Which of 13 crystals of four elements gives a longitudinal speed of sound of 7.013 km/s? We accept results within 0.200 km/s. Calculations use PBEsol in GPAW, one candidate at a time. The mean nearest-neighbour distance of every candidate is already known from earlier calculations. Here they are.

| candidate | structure | mean nearest-neighbour distance (Å) |
|---|---|---|
| KSnPBr2 | P-6m2 | 2.7740 |
| Al2CuAuSe4 | I-4 | 2.4291 |
| Zn2GaCuS4 | I-42m | 2.2939 |
| Rb2GaInSe4 | I-42m | 2.7109 |
| CdHg2Te2S | P3m1 | 2.6698 |
| Zn2BeSeS2 | P3m1 | 2.2321 |
| YScTa2O8 | P2 | 1.9648 |
| MgSc4ZnO8 | F-43m | 2.0427 |
| Al4SbAs2P | I-42m | 2.4362 |
| HfGe2SnO8 | Cmm2 | 1.9343 |
| Al2InSbP2 | I-4m2 | 2.4715 |
| NbWSi3Ge | P4mm | 2.6373 |
| LuScAl2O6 | P-3m1 | 1.9254 |

For crystals of four elements, earlier results link mean nearest-neighbour distance and longitudinal speed of sound. As the mean nearest-neighbour distance rises, the longitudinal speed of sound usually falls. The choice follows that link.

The search begins with Al2InSbP2, which gives 5.383 km/s. Too low. We move to a smaller mean nearest-neighbour distance and try Zn2BeSeS2 (2.2321 Å). The result is 5.476 km/s. Below target. The next choice is YScTa2O8, with a smaller mean nearest-neighbour distance of 1.9648 Å. Its result is 5.279 km/s. Against expectation, YScTa2O8 lands further from the target. Other factors besides the mean nearest-neighbour distance play a role. Since the value is too low, we look for a smaller mean nearest-neighbour distance. LuScAl2O6 has 1.9254 Å. It gives 7.640 km/s. Above target. The next choice is HfGe2SnO8, with a larger mean nearest-neighbour distance of 1.9343 Å. Its result is 7.119 km/s. The result is close enough to the target. So this crystal is the one we wanted.